A search among crystals that contain magnesium for a given refractive index: progress report

Which of the 12 crystals that contain magnesium reaches a refractive index of 2.765, within 0.040? We answer this by calculating candidates one at a time with r2SCAN in the unnamed plane-wave code.

For each candidate, the minimum direct gap is known from previous calculations, as listed below.

| candidate | structure | minimum direct gap (eV) |
|---|---|---|
| MgZnO2 | Pmc2_1 | 2.661 |
| Mg2C3 | Pnnm | 2.984 |
| MgHfO3 | R-3 | 5.643 |
| MgTe | rock salt | 2.854 |
| Mg6SeS5 | P-62m | 3.870 |
| MgCdSe2 | P3m1 | 1.913 |
| Mg2Cd2Te3Se | C2 | 1.969 |
| MgH2 | rutile | 5.256 |
| MgO | wurtzite | 4.219 |
| MgSiP2 | I-42d | 1.617 |
| MgF2 | fluorite | 8.029 |
| Mg2InAgS4 | I-42m | 2.220 |

We let earlier results guide the search. For crystals that contain magnesium, those with a larger minimum direct gap have mostly shown a lower refractive index.

The first candidate is Mg2C3, and its refractive index comes out as 2.269.

That is too low, so the next candidate should have a smaller minimum direct gap. We chose MgSiP2, whose minimum direct gap is 1.617 eV, and it gives 2.777.

With this value inside the tolerance, the search is complete and this crystal is the answer.